# On the share of Zn replaced by Cu required for a given density of states near the Fermi level of ZnO (rock salt)

Which share of Zn replaced by Cu brings the density of states near the Fermi level of ZnO (rock salt) to 0.65 states/eV per atom, within 0.04 states/eV per atom? Calculations with PBEsol in VASP can answer this. No settings other than 25, 50, 75 and 100 % can be used for the runs.

At 75 %, the calculation gives 0.54 states/eV per atom. The value is below the target. Since one point does not indicate the direction, I tried 100 % next, which gave 0.72 states/eV per atom. Between 75 % and 100 %, two adjacent settings, the result passes the target of 0.65 states/eV per atom, but neither lies within the tolerance. The search therefore concludes without a match. The nearest result is that of 100 %, at 0.72 states/eV per atom, and a straight line between the two results suggests the target would be reached at approximately 90 %.